# Screening crystals of space group P4/mmm for a wanted bulk modulus

Out of 11 crystals of space group P4/mmm, we want the one with a bulk modulus of 74.9 GPa within 6.0 GPa. The bulk modulus comes from PET-OMAD-S calculations in UPET, done candidate by candidate. Earlier calculations give the mean nearest-neighbour distance for each candidate, as listed below.

```
candidate   mean nearest-neighbour distance (Å)
Ta3Al5                                    2.770
Mg2PbPBr3                                 2.828
Pt8SiGe3                                  2.486
Al7Ga                                     2.834
ScAlIn2                                   3.059
Y2InPdGe4                                 2.941
HfWSi2                                    2.656
AgIr3                                     2.679
Cs2CdSnCl6                                2.842
ScAlIr2                                   2.674
Al2RhRu                                   2.563
```

To pick candidates we lean on earlier results for crystals of space group P4/mmm: those with a larger mean nearest-neighbour distance mostly have a lower bulk modulus.

We start with HfWSi2, which gives 172.0 GPa. The result is above the target. We move to a larger mean nearest-neighbour distance and pick Al7Ga (2.834 Å), which gives 78.5 GPa. The result lies within the tolerance, so this crystal is the one we wanted.